Which of 13 crystals that contain gold has a longitudinal speed of sound of 3.47 km/s, to within 0.08 km/s? To answer this, candidates are calculated one after another with MACE-MPA-0, using MACE 0.3.16.

Each candidate's mean atomic mass, known beforehand, is given in the following table.

| candidate | structure | mean atomic mass (u) |
|---|---|---|
| Rb2KAuO | P4/mmm | 85 |
| Be4InAu3 | R3 | 93 |
| La3Au3As4 | I-43d | 131 |
| Ni2AuSb | Heusler | 109 |
| CoAuSn8 | C222 | 121 |
| Y2ScAu3O6 | C2/m | 76 |
| CuAu2Sn3 | P-6m2 | 136 |
| In4Au | Ccce | 131 |
| AlGa2Au3O6 | C2/m | 71 |
| InCuAu2 | Pmmm | 143 |
| RbAu3Se2 | P-3m1 | 139 |
| Al2AgAu | Pm | 90 |
| BaInAuAs2 | P3m1 | 120 |

Within crystals that contain gold, earlier results suggest that the longitudinal speed of sound is mostly lower where the mean atomic mass is higher. The candidates are chosen with this in mind.

The first candidate is Al2AgAu, whose longitudinal speed of sound comes out as 3.90 km/s. The result lies above the target. Accordingly, Ni2AuSb was selected, whose mean atomic mass of 109 u is higher. Its calculation yielded 3.52 km/s. This crystal meets the requirement, and the search is accordingly closed.